The question is which of 9 crystals of space group P3m1 has a Debye temperature of 233.5 K, within 20.0 K. The Debye temperature is calculated with PET-MAD-S 1.6 in UPET, one candidate at a time. The following table lists the candidates with the mean atomic mass of each, taken as known.

```
candidate      mean atomic mass (u)
V2WCN2                         54.3
Al3In3Sb4N2                    78.4
AlGaB2N4                       21.8
Si11Ge                         31.8
Ta3VC2                        103.0
Ge8Sn4Te8Se3S                  97.7
GeSn3C2                        75.5
AlIn5As2P4                     72.9
In3As2P                        87.5
```

For crystals of space group P3m1, earlier calculations indicate that where the mean atomic mass is higher, the Debye temperature is mostly lower. This trend steers the search. The crystal Ge8Sn4Te8Se3S comes first, and its Debye temperature turns out to be 203.6 K. Since the result lies below the target, the next candidate should have a lower mean atomic mass. The crystal In3As2P, with 87.5 u, gives 242.9 K. With this the result falls inside the tolerance, which identifies the crystal that was looked for.